# Choice of pressure for a target volume per atom of Pt3TeSe4S (Cm)

For Pt3TeSe4S (Cm), the pressure giving a volume per atom of 19.884 Å³ (within 0.070 Å³) is determined by r2SCAN+D3(BJ) calculations in GPAW 26.7.0. Results can be obtained for 0, 1, 2 and 3 GPa, but not for intermediate or other settings.

The first run, at 0 GPa, gives 21.238 Å³.

Because pressure lowers the volume per atom, a value that is too high points to the next setting, 1 GPa. It gives 20.665 Å³.

A linear estimate from the last two runs gives about 2.4 GPa. The closest setting available is 2 GPa, which yields 20.248 Å³.

A straight line through the two latest results meets the target near 2.9 GPa, so 3 GPa is run next. It gives 19.907 Å³.

This satisfies the target within tolerance, and the search ends.